### The strain along [100] under uniaxial stress at which Au3PdSn4 (P2/m) attains a given uniaxial stress

For Au3PdSn4 (P2/m), the aim is a uniaxial stress of 0.79 GPa, within 0.20 GPa, by adjusting the strain along [100] under uniaxial stress. Each run is calculated with PET-OMat-S in UPET 0.3.1. No settings other than -2, -1, +1 and +2 % were accessible to the calculations.

The first run, at −2 %, gives −2.09 GPa. The value so far is too low. Since more stretching needs more tensile stress, the next setting is +1 %, which gives 0.80 GPa. With 0.80 GPa at +1 %, the target is met after two runs.